## Search among crystals that contain caesium for a target elastic constant C11

Which of 9 crystals that contain caesium has an elastic constant C11 of 54.2 GPa, within 2.0 GPa? The elastic constant C11 is calculated with MACE-MPA-0 in MACE 0.3.16, one candidate at a time. Each candidate's mean nearest-neighbour distance, known from earlier calculations, is given in the following table.

```json
[
  {"candidate": "Cs2NaCrF6", "structure": "Fm-3m", "mean nearest-neighbour distance (Å)": 2.263},
  {"candidate": "CsHf2InO6", "structure": "P4/mmm", "mean nearest-neighbour distance (Å)": 2.241},
  {"candidate": "CsSnI2Br", "structure": "P4/mmm", "mean nearest-neighbour distance (Å)": 3.296},
  {"candidate": "Cs2TlMoF6", "structure": "Fm-3m", "mean nearest-neighbour distance (Å)": 2.443},
  {"candidate": "CsTi2P2", "structure": "I4/mmm", "mean nearest-neighbour distance (Å)": 2.734},
  {"candidate": "Cs3PtF5", "structure": "P4/mbm", "mean nearest-neighbour distance (Å)": 2.468},
  {"candidate": "Cs2SiSnO4", "structure": "P-3m1", "mean nearest-neighbour distance (Å)": 2.409},
  {"candidate": "CsNiP3O9", "structure": "R3", "mean nearest-neighbour distance (Å)": 1.679},
  {"candidate": "Cs4SeS", "structure": "R-3m", "mean nearest-neighbour distance (Å)": 3.591}
]
```

The choice is guided by earlier results for crystals that contain caesium: those with a larger mean nearest-neighbour distance mostly have a lower elastic constant C11. For the first candidate, Cs3PtF5, the result is 27.7 GPa. Since the result is too low, CsHf2InO6 is chosen for its smaller mean nearest-neighbour distance (2.241 Å). It gives 210.3 GPa. The last two results, joined by a straight line, suggest a mean nearest-neighbour distance near 2.435 Å. Next is Cs2TlMoF6 (2.443 Å), the closest remaining, with 56.0 GPa. This matches the target of 54.2 GPa within the tolerance, and after three runs the crystal sought has been found.